The question is at which pressure the density of ZrIn2PbO6 (R32) reaches 7.53 g/cm³, within 0.02 g/cm³. I answered it with PET-OMat-S calculations in UPET 0.3.1. The settings available are 0, 1.5, 3 and 4.5 GPa. No other values can be run.

At 0 GPa the result is 7.37 g/cm³. The value so far is too low. Since pressure raises the density, the next setting to try is 3 GPa, and that gives 7.56 g/cm³.

Between 0 GPa and 3 GPa the value crosses the target, so 1.5 GPa is next. It comes out at 7.47 g/cm³. No setting hits the target. The neighbouring settings 1.5 GPa and 3 GPa give results on either side of 7.53 g/cm³, but neither is within the tolerance. The closer one is 3 GPa, with 7.56 g/cm³. A straight line between the two results reaches 7.53 g/cm³ at about 2.5 GPa.